**The electron affinity across films with (010) faces that contain antimony and the search for a desired value**

Which of 14 films with (010) faces that contain antimony attains an electron affinity of 3.570 eV, within a tolerance of 0.030 eV? Candidates are calculated in turn, at the HSE06@PBE level in GPAW 26.7.0. The crystal structures had previously been relaxed with PBE. For each candidate the band gap has been computed before, and the results are set out here.

| candidate | crystal structure | film | band gap (eV) |
|---|---|---|---|
| Al4SbAsP2(010) | Cm | 10.1 Å | 1.3 |
| Al2InSbP2(010) | – | 12 Å, Sb at the surface | 0.9 |
| Al4SbAs3(010) | Cm | 10.4 Å | 1.3 |
| Al2SbP(010) | Cm | 4.1 Å | 2.4 |
| ZnSb(010) | Pbca | 11.7 Å | 0.8 |
| Al2GaSbAs2(010) | – | 12 Å, Sb at the surface | 1.2 |
| Al2GaSb3(010) | Imm2 | 13.2 Å | 1.1 |
| GaAlSb2(010) | Cm | 6.6 Å | 0.6 |
| AlGaSbAs(010) | Cm | 8.4 Å | 1.5 |
| AlGa2SbPN(010) | – | 7 Å, Sb at the surface | 2.2 |
| LiSbSe2(010) | Cm | 11.4 Å | 1.1 |
| Al3Ga2Sb5(010) | Cm | 4.4 Å | 1.8 |
| MgSiSb2(010) | Pna2_1 | 4.5 Å | 1.4 |
| AlGa2SbP2(010) | – | 12 Å, Sb at the surface | 0.7 |

In earlier results for films with (010) faces that contain antimony, the band gaps and electron affinities have mostly moved in opposite directions, a larger band gap usually meaning a smaller electron affinity. The selection follows this pattern.

First in line is MgSiSb2(010), with a calculated electron affinity of 3.980 eV. To lower the result, a candidate with a larger band gap is needed, and AlGa2SbPN(010) (2.2 eV) is calculated next, giving 3.388 eV. A straight line through the last two results puts the target at a band gap of about 2.0 eV. Of the remaining candidates, Al3Ga2Sb5(010) comes nearest (1.8 eV), and it gives 3.572 eV. This crystal therefore meets the requirement, and the search is complete.